Target density: a search among crystals of space group I-4 that contain nitrogen

Goal: find among 10 crystals of space group I-4 that contain nitrogen one with a density of 3.910 g/cm³ within 0.090 g/cm³. Candidates are calculated one after another using PBEsol in the unnamed code.

Known mean atomic mass of each candidate:

| candidate | mean atomic mass (u) |
|---|---|
| Ba2SiGeN4 | 53.9 |
| AgH2N | 31.0 |
| SiGe2PbN4 | 54.6 |
| Al4GaN5 | 24.8 |
| Ca2SiGeN4 | 29.6 |
| Mg2SiGeN4 | 25.7 |
| KH2N | 13.8 |
| MgGa2GeN4 | 36.6 |
| TiSiGe2N4 | 34.7 |
| Sr2SiGeN4 | 41.5 |

For crystals of space group I-4 that contain nitrogen, earlier results link mean atomic mass and density. A higher mean atomic mass mostly means a higher density. The next candidate is chosen on that basis.

Starting candidate: Ba2SiGeN4, with 6.032 g/cm³. Too high. So the next pick has a lower mean atomic mass. MgGa2GeN4, with 36.6 u, gives 5.261 g/cm³. The result is above the target. Al4GaN5 has a lower mean atomic mass (24.8 u) and is tried next. It gives 3.860 g/cm³. This is the crystal the search was for. The search ends.